For Li2Mg4CoAu (R-3m), the mean nearest-neighbour distance depends on the strain along [0001] under uniaxial stress. This search finds the strain along [0001] under uniaxial stress that gives a mean nearest-neighbour distance of 2.738 Å, within 0.004 Å. The calculations are done with PBEsol in the unnamed code. Runs are possible only at the following settings: -2.4, -1.2, 0, +1.2 and +2.4 %.

The search starts at 0 %. The result is 2.700 Å. The current value is too low. It is known that stretching a crystal usually moves its atoms apart. The search therefore moves to +1.2 %, which gives 2.723 Å. Fitting a straight line to the last two runs gives an estimate of +2.0 %. The run is made at +2.4 %, the nearest available setting. The result is 2.736 Å. The target of 2.738 Å is reached within the tolerance. The search stops after three runs.